# Selecting among crystals of space group Pmm2 by band gap

The search asks which of 12 crystals of space group Pmm2 has a band gap of 1.9 eV, within 0.1 eV. The band gap is calculated with HSE06@PBE in GPAW 26.7.0, one candidate at a time. The geometries come from an earlier relaxation with PBE and were kept as they were for the present calculations.

The table below gives the mean atomic mass of each candidate, which was already known before the search began.

| candidate | mean atomic mass (u) |
|---|---|
| Zn3CdTeSe3 | 84 |
| MgZn3Se4 | 67 |
| Al2GaInAsP3 | 51 |
| Zn2Hg2SeS3 | 88 |
| SrSn2PbO6 | 63 |
| W3MoO12 | 52 |
| MgZn3S4 | 44 |
| Ca2TaBiO6 | 57 |
| MgZn3Te4 | 91 |
| MgZn3O4 | 36 |
| Cd3HgSe2S2 | 95 |
| ZnCd3SeS3 | 72 |

Since earlier results for crystals of space group Pmm2 show that those with a higher mean atomic mass mostly have a smaller band gap, the mean atomic mass served as a guide in choosing the next candidate.

The first candidate is Ca2TaBiO6, which gives 2.6 eV. Being above the target, this calls for a higher mean atomic mass. The next candidate is therefore ZnCd3SeS3, whose mean atomic mass of 72 u leads to 1.9 eV. The search ends with ZnCd3SeS3, whose value of 1.9 eV meets the target after two runs in total.